The question now is which of 11 crystals that contain silicon has a mean nearest-neighbour distance of 2.2928 Å, to within 0.0200 Å. I calculate the mean nearest-neighbour distance with PET-MAD-S 1.6 in UPET, one candidate at a time.

Each candidate comes with a known mean atomic mass, given in this table.

```
candidate	mean atomic mass (u)
CaGaSiH (P3m1)	34.7
CoNiSi4 (C2/m)	38.3
BeSiN2 (Pca2_1)	16.3
Zr2TiWSi8 (C222)	53.2
Si3Ge2C (Cm)	40.3
Si3Ge4Sn (P-43m)	61.7
Si7Ge2Sn7 (P3m1)	73.3
Ni2Ir2SiGe3 (Pm)	93.5
ZrTiVSi3 (Amm2)	45.7
ZrCuSi2 (P4/nmm)	52.7
TiPtIr2Si4 (Pm)	92.5
```

For crystals that contain silicon, I know from earlier results that the mean nearest-neighbour distance mostly rises with the mean atomic mass. Where I need a larger mean nearest-neighbour distance, I pick a candidate whose mean atomic mass is higher.

1. Starting with ZrCuSi2, I get 2.5339 Å.
2. Too high, then. I move to CaGaSiH, whose mean atomic mass is lower at 34.7 u, and get 2.0691 Å.
3. Drawing a straight line through the two latest points, I expect the target at a mean atomic mass of about 43.4 u. I take ZrTiVSi3, at 45.7 u, the nearest one left, and obtain 2.6243 Å.
4. From a linear estimate based on the last two results, the target should lie near a mean atomic mass of 39.1 u. The closest remaining candidate is CoNiSi4 (38.3 u). It gives 2.2913 Å.

This is near enough to 2.2928 Å, and I take this crystal as the one sought.